The volume per atom of Rb2S (antifluorite) depends on the pressure. We seek the setting that gives 34.310 Å³, within 0.200 Å³, using calculations with PBEsol in Quantum ESPRESSO 7.5. The admissible settings for a run are 0, 1, 2 and 3 GPa. No other values can be treated.

The first run, at 0 GPa, gives 37.623 Å³.

Because pressure lowers the volume per atom, a result that is too high tells us on which side of the current setting to look. The next run uses 2 GPa and yields 34.309 Å³. This value is close enough to 34.310 Å³, and the search is complete after two runs.